**Tuning the volume per atom of CdSe (zinc blende) by biaxial strain in the (110) plane**

The aim is to find the biaxial strain in the (110) plane at which CdSe (zinc blende) has a volume per atom of 27.534 Å³ to within 0.040 Å³. Each run is an LDA calculation in CP2K 2026.2. Runs are restricted to -3, -2, -1 and 0 %, with no intermediate settings possible.

A first calculation at -3 % returns 26.753 Å³. Because stretching a crystal usually gives it more volume, a value that is too low points to -1 % as the next setting. That run gives 27.270 Å³. By a linear estimate, the target lies at about 0.0 %. The next run uses 0 %, the nearest available, and gives 27.535 Å³. With the result this close to 27.534 Å³, within the tolerance, no further runs are needed. The search took three runs.